Finding a prescribed substitution energy within germanium-doped crystals that contain oxygen

Which of 10 germanium-doped crystals that contain oxygen has a substitution energy of 2.76 eV, to within 0.30 eV? To answer this, the substitution energy is calculated for one candidate at a time, with MACE-MPA-0 in MACE 0.3.16.

The table below lists the change in volume per atom of each candidate, taken from earlier calculations.

\begin{tabular}{lrrr}
\hline
candidate & crystal structure & defect & change in volume (\%) \\
\hline
SrBi2O6 & P-31m & Ge-doped, cell of 27 atoms & -3.971 \\
LaBiTeO2 & I4mm & Ge-doped, cell of 25 atoms & 1.853 \\
TiP2O7 & Pa-3 & Ge-doped, cell of 40 atoms & 1.572 \\
Y2O3 & C2/m & Ge-doped, cell of 45 atoms & 2.750 \\
La2O3 & P-3m1 & Ge-doped, cell of 30 atoms & 4.766 \\
Si3SnO8 & C2/m & Ge-doped, cell of 36 atoms & 1.496 \\
CaLi2SiO4 & I-42m & Ge-doped, cell of 32 atoms & 1.813 \\
Sc2GaInO6 & R3 & Ge-doped, cell of 40 atoms & -1.887 \\
CaSiSnO5 & C2/c & Ge-doped, cell of 32 atoms & 1.242 \\
La2AlGaO6 & R-3 & Ge-doped, cell of 40 atoms & -0.496 \\
\hline
\end{tabular}

Within germanium-doped crystals that contain oxygen, earlier calculations suggest that a larger change in volume per atom usually comes with a higher substitution energy. That tendency guides which candidate is tried next.

1. First, Ge-doped La2O3 is calculated, giving 6.97 eV.
2. That is too high, so the next candidate is a crystal with a smaller change in volume per atom: Ge-doped Si3SnO8, whose change in volume per atom is 1.496 %. It gives 2.95 eV.

Since this agrees with 2.76 eV, the crystal sought has been found, after two runs.